The aim of this part of the work was to locate the share of Te replaced by Se for which the mean nearest-neighbour distance of TaMoTe4 (single layer) equals 2.540 Å within a tolerance of 0.010 Å. The calculations were carried out with PET-OMAD-S in UPET 0.3.1. Since runs are possible only at 0, 25, 50, 75 and 100 %, the answer is restricted to these values.

We began at 50 %, where the calculation yields 2.604 Å. With the value above the target and only one run available, we probed the dependence with a calculation at 0 %, which gives 2.736 Å. Drawing a straight line through the last two points suggests that the target is reached at roughly 74 %. At the nearest available setting, 75 %, the calculation yields 2.571 Å. A straight line through the last two results reaches the target at about 89 %. The nearest available setting is 100 %, which gives 2.540 Å. This is close enough to the target of 2.540 Å to fall within the tolerance, which ended the search.